### A target Young's modulus among crystals that contain molybdenum

The question: which of 16 crystals that contain molybdenum has a Young's modulus of 334 GPa, within 9 GPa? We calculate the Young's modulus with SevenNet-0 in SevenNet, one candidate at a time.

For reference, these are the formation energies of the candidates from earlier calculations.

```
candidate,structure,formation energy (eV/atom)
AlMoB3,Cm,-0.27
Nb3Pt2Mo3,R32,-0.38
HfMo3N4,P2/m,-0.72
TiMo2CN2,P-6m2,-0.64
TaWMoSi6,Cm,-0.46
GaMo4P2C,P-3m1,-0.36
TaWMoN3,P3m1,-0.54
CoCu2Mo,Amm2,0.19
NbWMo2,Heusler,-0.17
HfMoN2,Pmm2,-0.97
WMoSi4,C2/m,-0.49
Nb2V3Mo,R-3m,-0.09
ZrTaMo,Cmmm,0.02
ZrHf3Mo2N6,R3,-1.10
AlRhMo,Pmmm,0.03
TiTaCo9Mo,P4mm,-0.18
```

For crystals that contain molybdenum, earlier results suggest a simple rule: a higher formation energy mostly means a lower Young's modulus. We follow it here. The first candidate, TaWMoN3, comes out at 274 GPa. That is too low, so next we take a crystal with a lower formation energy: HfMo3N4, whose formation energy is -0.72 eV/atom. It gives 338 GPa. That is within the tolerance, so the search is over.